## Finding the share of Sc replaced by Al that gives Sc3BiO6 (R3) the wanted maximum zone-centre vibration frequency

The goal is a maximum zone-centre vibration frequency of 703 cm⁻¹ for Sc3BiO6 (R3), with a tolerance of 6 cm⁻¹, and the setting we vary is the share of Sc replaced by Al. Each run is a MACE-MPA-0 calculation in MACE. The set of possible runs is limited to 0, 33.3, 66.7 and 100 %.

So first we try 33.3 %. That gives 644 cm⁻¹. The result is too low. To find out which direction helps, we make a second run at 0 %, which comes out at 606 cm⁻¹. A linear estimate from the last two points puts the target near 85 %. So we go to 100 %, the closest available setting, and get 724 cm⁻¹. A straight line through the last two results hits the target at roughly 82 %. The nearest setting to that is 66.7 %, which gives 705 cm⁻¹. That is within the tolerance, so the search ends here, after four runs.